# Screening crystals of space group Pmm2 to match a target formation energy

In this example we had 14 crystals of space group Pmm2 and wanted to find one with a formation energy of -0.604 eV/atom, within 0.040 eV/atom. We calculated the formation energy with PBEsol in VASP 6.6.1, one candidate at a time. Before starting, we collected the mean nearest-neighbour distance of every candidate from earlier calculations, as shown in the following table.

```
candidate,mean nearest-neighbour distance (Å)
MnFeNi3Pt3,2.57
Ti3WSi4,2.61
HfFeCoNi,2.50
Al6Co2Ni3Cu,2.46
ZrHf2NbSi4,2.66
La2Al3Pb,2.82
Hg3SbP,2.72
ScCuTeS,2.44
Ni2Cu3AgSn2,2.64
Al3GaSb2As2,2.53
NbSn2SbO6,2.03
ScAlAsP,2.45
La2InRu6Si3,2.57
MnCo2Ni4Ru,2.47
```

From earlier results we knew that, for crystals of space group Pmm2, the formation energy mostly rose with the mean nearest-neighbour distance. So when we needed a higher formation energy, we looked at candidates with a larger mean nearest-neighbour distance. We started with ScCuTeS. Its formation energy was -0.968 eV/atom. Since the value was too low, the next candidate needed a larger mean nearest-neighbour distance. We took La2InRu6Si3 (2.57 Å), which gave -0.434 eV/atom. From a linear estimate through the last two points, the target lay near a mean nearest-neighbour distance of 2.53 Å. The nearest candidate left was Al3GaSb2As2, with 2.53 Å. Its result was -0.222 eV/atom. Here the rule of thumb failed: the result for Al3GaSb2As2 was further from the target than before. Other things besides the mean nearest-neighbour distance played a part, so we went on. Since the value was too high, the next candidate needed a smaller mean nearest-neighbour distance. We took ScAlAsP (2.45 Å), which gave -0.612 eV/atom. Its result fell within the tolerance of the target, and we ended the search after four runs.